The pressure at which B5As3N2 (Imm2) has the wanted mean nearest-neighbour distance

The question is which pressure gives B5As3N2 (Imm2) a mean nearest-neighbour distance of 1.727 Å, to within 0.002 Å. I answered it with GFN1-xTB calculations in tblite. Runs are only available at 0, 4, 8, 12 and 16 GPa.

The first run, at 0 GPa, gives 1.755 Å.

The value is too high, and since pressure usually brings the atoms closer together, the next run uses 4 GPa. It gives 1.744 Å.

The last two runs, joined by a straight line, put the target near 10.2 GPa. The closest available, 12 GPa, gives 1.726 Å.

That is within the tolerance, so the search stops here.